This search looks for the pressure at which the volume per atom of Sc2Ge2O7 (C2/m) comes to 12.703 Å³, within 0.050 Å³. Each run uses BEEF-vdW in VASP. Only the values 0, 3, 6, 9 and 12 GPa can be sampled in the calculations.

The starting point is 12 GPa. It gives 11.954 Å³. The value is too low at this point. We moved to 9 GPa, since pressure lowers the volume per atom. The new value is 12.189 Å³. A linear estimate from the last two runs puts the target near 2.4 GPa. The closest setting is 3 GPa. It gives 12.689 Å³. This meets the target of 12.703 Å³ within the tolerance. The search ends.

All runs described above are listed below in the order they were made.

| pressure (GPa) | volume per atom (Å³) |
|---|---|
| 12 | 11.954 |
| 9 | 12.189 |
| 3 | 12.689 |